The aim was to find which of 16 crystals that contain silver had a formation energy of -0.337 eV/atom, within 0.050 eV/atom. The formation energy was calculated for one candidate at a time with PET-MAD-S 1.6+D3(BJ) in UPET. For all candidates the mean atomic mass was known in advance:

| candidate | structure | mean atomic mass (u) |
|---|---|---|
| MgAg2GeTeS3 | Cc | 67.06 |
| CaAgP | P-62m | 59.64 |
| AlCd2AgTe4 | I-42m | 108.76 |
| AgInTe2 | I-42d | 119.47 |
| InAgSe2 | I-42d | 95.16 |
| InAgTeSe | I2_12_12_1 | 107.32 |
| AlAgSe2 | I-42d | 73.20 |
| CsKAgSbCl6 | F-43m | 61.43 |
| Li2NbAgS4 | P-42m | 42.86 |
| KAgTe | P4/nmm | 91.52 |
| AgBiCl4 | C2/m | 76.44 |
| Li2AgPSe4 | I-42m | 58.58 |
| AgHF2 | R-3m | 36.72 |
| NaAgCl2 | P4/mmm | 50.44 |
| BaAgTeF | P4/nmm | 97.95 |
| MgAg2GeTe4 | Ama2 | 102.88 |

Earlier results for crystals that contain silver showed that those with a higher mean atomic mass mostly had a higher formation energy. This guided the choice of candidates. KAgTe came first and gave a formation energy of -0.761 eV/atom. The value was below the target. A higher mean atomic mass was needed, and AlCd2AgTe4, at 108.76 u, gave -0.479 eV/atom. A linear estimate from the last two results pointed to a mean atomic mass of about 117.44 u. The nearest remaining candidate was AgInTe2 (119.47 u), which gave -0.340 eV/atom. This was the crystal that was sought, and the search stopped after three runs.